Screening of crystals of space group Pm-3m for a chosen maximum atomic spin moment

The question is which of 9 crystals of space group Pm-3m has a maximum atomic spin moment of 1.191 μB, within 0.070 μB. The maximum atomic spin moment is calculated with PBE in Quantum ESPRESSO, one candidate at a time. Known values of the volume per atom from earlier calculations are listed for all candidates.

```
candidate,volume per atom (Å³)
Fe3PdN,11.47
Zr3VN4,11.55
Mn3AgN,12.85
Fe3HgC,12.10
ZnCo3C,10.35
Co4N,10.29
LiCo3C,10.26
Mn3AlC,11.00
Ni4N,10.36
```

Earlier results cover crystals of space group Pm-3m. Within this group, the maximum atomic spin moment is mostly larger when the volume per atom is larger. This trend guides the next choice. The first candidate is Mn3AgN. Its maximum atomic spin moment comes out as 2.979 μB. The value lies above the target. So the next candidate should have a smaller volume per atom. Mn3AlC is chosen, at 11.00 Å³. Its result is 1.237 μB. The tolerance is met. This crystal is the result of the search.